### Finding the biaxial strain in the (001) plane that gives ZnGeN2 (Pna2_1) a target volume per atom

We want to find the biaxial strain in the (001) plane that brings the volume per atom of ZnGeN2 (Pna2_1) to 11.330 Å³, give or take 0.040 Å³, using PBE in VASP. Runs can be done at -2.4, -1.2, 0, +1.2 and +2.4 %, but not at any setting in between or beyond.

A first calculation at 0 % yields 11.743 Å³.

Physics helps here: stretching a crystal usually gives it more volume. As the current value is too high, we move to -2.4 %. The result is 11.312 Å³. That is close enough to the target of 11.330 Å³, so the search ends after two runs.